**Search over biaxial strain in the (001) plane for a chosen volume per atom of MgZn2CdS4 (Pm)**

This search looks for the biaxial strain in the (001) plane at which the volume per atom of MgZn2CdS4 (Pm) hits 23.12 Å³ to within 0.06 Å³, using PBE as implemented in VASP. Runs are possible only at -1.5, 0, +1.5 and +3 %.

Our first setting is -1.5 %. It gives 21.86 Å³. Our last value was too low, and since stretching a crystal usually gives it more volume, we know where to look next. The run at +1.5 % gives 22.65 Å³. Drawing a straight line through the last two points puts the target near +3.3 %. So we go to +3 %, which gives 23.08 Å³. This is close enough to the target of 23.12 Å³, and the search stops after three runs.